# Finding the pressure that gives AlP (zinc blende) the wanted volume per atom

Target: a volume per atom of 18.24 Å³ for AlP (zinc blende), within 0.20 Å³, to be reached by adjusting the pressure. Runs use PBE in the unnamed plane-wave code. Runs are possible only at -2, -1, 0, 0.9, 2.1, 9, 15, 22.5 and 30 GPa.

Starting at 2.1 GPa: 20.39 Å³. Next run: 22.5 GPa, chosen because the value is too high and pressure lowers the volume per atom. It gives 17.34 Å³.

Drawing a straight line through the last two results puts the target near 16.48 GPa. Next run at 15 GPa, the nearest available, gives 18.21 Å³. The search ends with this run, as the result lies within the tolerance.